## The strain along a shortest lattice vector under uniaxial stress needed for a set electron affinity of BiSbTeSe2 (single layer)

Which strain along a shortest lattice vector under uniaxial stress brings the electron affinity of BiSbTeSe2 (single layer) to 4.82 eV within 0.01 eV? PBEsol runs in VASP decide it. The settings are limited to 0, +1, +2 and +4 %.

Run 1, at 0 %, gives 4.77 eV. Since the first run already sat at an end of the range and came out too low, the search can only move the other way. +1 % gives 4.82 eV. The target of 4.82 eV is met within tolerance, so the search stops here.